### Selecting from films that contain aluminium by band gap

A band gap of 0.931 eV, within 0.080 eV, is sought among 12 films that contain aluminium, calculating the candidates one by one with PBE in Quantum ESPRESSO. The table below lists the mean nearest-neighbour distance of every candidate, taken from earlier calculations.

| candidate | crystal structure | film | mean nearest-neighbour distance (Å) |
|---|---|---|---|
| Al3As2P(010) | Imm2 | 18.0 Å | 2.413 |
| AlGaInP3(010) | Cm | 6.0 Å | 2.390 |
| Al2Cu(10-10) | CdI2 type | 5.0 Å | 2.452 |
| Mn3Zn2Al(110) | P4/mmm | 5.8 Å | 2.607 |
| SrAl2Si2(10-11) | P-3m1 | 13.1 Å | 2.621 |
| Sc4AlN5(100) | C2/m | 13.6 Å | 2.095 |
| CaAl2SiPb(11-20) | P3m1 | 4.3 Å | 2.659 |
| InAlN2(11-20) | P3m1 | 8.3 Å | 1.931 |
| Al5As4P(11-20) | R3m | 8.0 Å | 2.426 |
| AlInP2(11-20) | R3m | 4.0 Å | 2.365 |
| AlInO3(100) | C2/m | 12.8 Å | 1.862 |
| AlPd2(010) | Pnma | 4.1 Å | 2.525 |

In films that contain aluminium, as earlier results show, the band gap mostly falls as the mean nearest-neighbour distance rises, being smaller where the mean nearest-neighbour distance is larger, and the choice follows this.

1. For AlPd2(010), the first candidate, the band gap comes out as 0.000 eV.
2. This result is too low, so a crystal with a smaller mean nearest-neighbour distance is taken next: AlInP2(11-20), with a mean nearest-neighbour distance of 2.365 Å. It gives 2.075 eV.
3. A linear estimate from the last two results places the target near a mean nearest-neighbour distance of 2.453 Å. The closest remaining candidate is Al2Cu(10-10) (2.452 Å), which gives 0.000 eV.
4. A straight line through the last two results puts the target at a mean nearest-neighbour distance of about 2.413 Å. Of the crystals left, Al3As2P(010) comes nearest, at 2.413 Å, and gives 1.006 eV.

This crystal matches the target, and the search ends here.